Using GPAW with PBEsol, runs for VS2 (single layer) at different values of biaxial strain in its plane are made until the mean nearest-neighbour distance comes within 0.0008 Å of 2.3471 Å. Available settings for the runs: 0, +0.8, +1.6 and +2.4 %, and no others.

The search starts at 0 %, which gives 2.3310 Å. Result too low at this point. It is known that stretching a crystal usually moves its atoms apart. Following that, +0.8 % was tried and gave 2.3361 Å. From the last two runs, a linear estimate gives roughly +2.53 %. The closest setting that can be run is +2.4 %, and it yields 2.3475 Å. Close enough to 2.3471 Å. Done after three runs.